Calculations with PBEsol in VASP, done one candidate at a time, are used to find which of 8 crystals that contain germanium has a density of 5.978 g/cm³ within 0.100 g/cm³. The table lists the candidates with their known mean atomic masses.

```
candidate    structure  mean atomic mass (u)
SiGe3O8           Cmmm                 31.16
Ge3SnSe4          Pmmm                 81.56
GeSnSe2S2           C2                 68.90
La2AuSi3Ge3       Amm2                 86.33
Pd6Si2Ge         P-62c                 85.26
Ti3GeO8             C2                 28.69
SiGe         NiAs type                 50.36
HfSiGe2O8         Cmmm                 39.99
```

For crystals that contain germanium, earlier results show that the density is mostly higher where the mean atomic mass is higher. This rule guides which candidate comes next.

1. The first candidate is SiGe, with a density of 4.742 g/cm³.
2. The value is below the target. A candidate with a higher mean atomic mass, GeSnSe2S2 at 68.90 u, gives 4.223 g/cm³.
3. Against expectation, the result for GeSnSe2S2 moves away from the target, so mean atomic mass is not the only influence. Since the result falls short of the target, La2AuSi3Ge3 follows, its mean atomic mass being higher at 86.33 u. The result is 6.821 g/cm³.
4. On a straight line through the previous two results, the target falls at a mean atomic mass of about 80.67 u. Next is Ge3SnSe4 (81.56 u), giving 5.952 g/cm³.

This crystal matches the target of 5.978 g/cm³ and is the one that was looked for. The search ends after four runs.